For LiCrS2 (C2/m), the question was at which pressure its lattice parameter c would equal 5.8846 Å, to within 0.0090 Å. Runs with PBEsol in GPAW 26.7.0 were made to answer it. Runs were possible at 0, 1.5, 3 and 6 GPa and at no intermediate or further settings.

The first value obtained, at 0 GPa, was 5.9847 Å. At this stage the result was too high. It is known that pressure usually shortens the lattice parameters, so the search moved to 3 GPa. There the value was 5.8821 Å. Since this fell within the tolerance, the search stopped after two runs. An interpolation between the runs placed exactly 5.8846 Å at about 2.93 GPa.